This entry searches for the pressure at which Ba2Sc4ZrHfO12 (Pm) has a mean nearest-neighbour distance of 2.109 Å, within 0.003 Å. All runs use PBEsol in Quantum ESPRESSO. Runs are available only at 0, 4, 8 and 16 GPa.

Run 1 at 8 GPa gives 2.094 Å. The value is too low, and pressure usually brings the atoms closer together. So 0 GPa comes next. It gives 2.123 Å. A straight line through the last two runs reaches the target at about 3.9 GPa. The nearest setting available is 4 GPa. It gives 2.108 Å. This is within the tolerance. The search ends.